### Which of the crystals that contain cobalt comes closest to the wanted formation energy

Which of 13 crystals that contain cobalt has a formation energy of −0.594 eV/atom, within 0.040 eV/atom? To find out, we calculate the formation energy for one candidate after another with LDA in VASP.

For each candidate, the mean nearest-neighbour distance is known from earlier work, and the table below summarises it.

\begin{tabular}{lrr}
\hline
candidate & structure & mean nearest-neighbour distance (Å) \\
\hline
HfCo6Si2Ge4 & P-6m2 & 2.38 \\
Co2IrSi6 & P-3m1 & 2.28 \\
CoNi3Si8 & P4/mmm & 2.29 \\
CoRh & Fd-3m & 2.56 \\
ScNbCo2Bi2 & R3m & 2.54 \\
LuCoTeSe & P3m1 & 2.55 \\
CoNi2Si6 & Cmcm & 2.29 \\
CoSn & P6/mmm & 2.56 \\
Co2NiSi6 & Immm & 2.29 \\
Fe3CoNi8 & P2/m & 2.42 \\
TaMnAlCo & F-43m & 2.53 \\
TiIn2CoO6 & P-6m2 & 1.94 \\
Mn3Co & Cmmm & 2.35 \\
\hline
\end{tabular}

Among crystals that contain cobalt, a larger mean nearest-neighbour distance has mostly gone together with a higher formation energy in earlier results. We use this to choose the next candidate.

1. A first calculation for ScNbCo2Bi2 gives a formation energy of −0.402 eV/atom.
2. That is too high, so a crystal with a smaller mean nearest-neighbour distance is next: TaMnAlCo, whose mean nearest-neighbour distance is 2.53 Å. It gives −0.439 eV/atom.
3. Because the result is too high, we choose Fe3CoNi8 next, whose mean nearest-neighbour distance of 2.42 Å is smaller. Its value is −0.052 eV/atom.
4. With Fe3CoNi8 the value moved the wrong way, so factors other than the mean nearest-neighbour distance must play a part. The search goes on. Because the result is too high, we choose Co2IrSi6 next, whose mean nearest-neighbour distance of 2.28 Å is smaller. Its value is −0.578 eV/atom.

Since the result agrees with the target value, −0.594 eV/atom, within the tolerance, this is the crystal we wanted.